For BaSrZr2O6 (P4/mmm), we look for the pressure that gives a volume per atom of 13.88 Å³ within 0.04 Å³. The volume per atom is calculated with LDA, using VASP 6.6.1. For this question, the set of allowed settings is fixed: 0, 3, 6 and 12 GPa.

Run 1 is at 0 GPa and gives 14.10 Å³.

At this point the result is too high. It is known that pressure lowers the volume per atom. Applying this, the next setting is 3 GPa, and the run gives 13.87 Å³.

This is within the tolerance, so the search ends.

An interpolation between the runs places exactly 13.88 Å³ at about 2.87 GPa.